## Finding the biaxial strain in the (001) plane that gives SrHg2Si2 (Imm2) a chosen mean nearest-neighbour distance

Using SevenNet-l3i5 in SevenNet, we look for the biaxial strain in the (001) plane at which SrHg2Si2 (Imm2) has a mean nearest-neighbour distance of 2.6737 Å, give or take 0.0003 Å. Calculations are available only at the following settings: -2.4, -1.2, 0, +1.2 and +2.4 %.

Our first setting is +2.4 %. The result is 2.6869 Å. So far the result is too high, and stretching a crystal usually moves its atoms apart. The search therefore moves to 0 %, on the side that corrects this, and obtains 2.6765 Å. A straight line through the last two runs reaches the target at about -0.6 %. The nearest setting available is -1.2 %, which gives 2.6737 Å. This meets the target within the tolerance, and the search is complete after three runs.